The question here was which of the 8 films with (010) faces reaches a surface energy of 0.53 J/m² to within 0.02 J/m². I used RPBE in SIESTA and calculated the candidates one after the other.

For each candidate, the mean nearest-neighbour distance is known from earlier calculations, as shown in the following table.

| candidate | crystal structure | film | mean nearest-neighbour distance (Å) |
|---|---|---|---|
| CuAuSn8(010) | C222 | 11.8 Å | 2.839 |
| Ta2O5(010) | Cmmm | 6.6 Å | 1.945 |
| NiCu4Ag(010) | Cm | 5.5 Å | 2.563 |
| In3AsP2(010) | Imm2 | 6.4 Å | 2.624 |
| PtOsO4(010) | Cmmm | 9.7 Å | 1.991 |
| GaIn2Sb2As(010) | Imm2 | 6.7 Å | 2.755 |
| Ga3SbP2(010) | Imm2 | 6.1 Å | 2.470 |
| HfWO4(010) | Cmmm | 10.5 Å | 2.011 |

I chose the next candidate based on earlier results for films with (010) faces, where a larger mean nearest-neighbour distance usually comes with a lower surface energy. For NiCu4Ag(010), the first candidate, I got a surface energy of 1.43 J/m². This was too high, so I chose a crystal with a larger mean nearest-neighbour distance next: CuAuSn8(010), whose mean nearest-neighbour distance is 2.839 Å. It gave 0.30 J/m². Using the last two results for a linear estimate, I expected the target at a mean nearest-neighbour distance of about 2.783 Å. Among the remaining crystals, GaIn2Sb2As(010) with 2.755 Å was the nearest, and its result was 0.38 J/m². I drew a straight line through my last two results, which reaches the target at a mean nearest-neighbour distance of roughly 2.597 Å. I therefore chose In3AsP2(010), whose mean nearest-neighbour distance is 2.624 Å, and got 0.53 J/m². That meets the target of 0.53 J/m² within the tolerance, so this is the crystal I wanted, found after four runs.